# Search over share of N replaced by P for the volume per atom of BN (zinc blende)

Target: a volume per atom of 10.161 Å³ for BN (zinc blende), to within 0.300 Å³. Variable: share of N replaced by P. Calculations: r2SCAN, VASP 6.6.1. Calculations are available only at 0, 25, 50, 75 and 100 %.

An initial calculation at 25 % gives 7.338 Å³. The value falls short of the target. One run does not show which way to go, so the next is at 50 %, giving 8.707 Å³. By a linear estimate from the two latest runs, the target lies at about 77 %. The run is made at 75 %, the nearest possible setting, and gives 10.136 Å³. This satisfies the tolerance for the target value 10.161 Å³, and the search ends after three runs.